Searching crystals of space group P-4m2 for a chosen maximum zone-centre phonon frequency without LO shift

We search 11 crystals of space group P-4m2 for one with a maximum zone-centre phonon frequency without LO shift of 270.9 cm⁻¹, within 20.0 cm⁻¹. One candidate at a time is calculated with RPBE in SIESTA 5.4.2.

The mean atomic mass is known for all candidates and is given below.

```
candidate  mean atomic mass (u)
Al2PN                     24.74
Hg4TeS3                  128.27
NbGe2Sn                   89.22
NbSiC2                    36.25
TaSiC2                    58.26
GaAlSb2                   85.06
Al2SbAs                   62.66
B2PN                      16.65
MoSiC2                    37.01
AlInP2                    50.94
ZrGe2Sn                   88.80
```

Earlier results for crystals of space group P-4m2 show that those with a higher mean atomic mass mostly have a lower maximum zone-centre phonon frequency without LO shift. This rule guides the choice of the next candidate.

The first calculation is for AlInP2 and gives 397.5 cm⁻¹. The result is above the target. The next choice is a crystal with a higher mean atomic mass: Al2SbAs, at 62.66 u. It gives 349.9 cm⁻¹. Linear estimate from the last two results: mean atomic mass about 82.11 u. The nearest remaining candidate, GaAlSb2 at 85.06 u, gives 313.4 cm⁻¹. This is too high, so the next candidate should have a higher mean atomic mass. We take NbGe2Sn, whose mean atomic mass is 89.22 u. It gives 251.3 cm⁻¹. This result is within the tolerance, so this is the crystal being sought.